The thickness of a film with (10-10) faces that gives NbN (NiAs type) a chosen mean nearest-neighbour distance

The task is to find a thickness of a film with (10-10) faces for NbN (NiAs type). At that thickness of a film with (10-10) faces, the mean nearest-neighbour distance should be 2.1770 Å, within 0.0020 Å. Calculations with r2SCAN in VASP answer this. The settings at which a calculation may be performed are restricted to 5.1, 7.7, 10.2 and 12.8 Å.

The first run is at 5.1 Å. It gives 2.1359 Å.

The first run used a setting at one end of the range. Its result was too low. Only settings on one side remain. The next run uses 7.7 Å. It gives 2.1569 Å.

The last change helped but fell short. Continue in the same direction to 10.2 Å. There the value is 2.1696 Å.

The value moved toward the target. It did not reach it. A run at 12.8 Å, further in the same direction, gives 2.1778 Å.

This is within the tolerance. The search ends here.

Here are all the runs described above. They are listed in the order they were made.

| thickness (Å) | mean nearest-neighbour distance (Å) |
|---|---|
| 5.1 | 2.1359 |
| 7.7 | 2.1569 |
| 10.2 | 2.1696 |
| 12.8 | 2.1778 |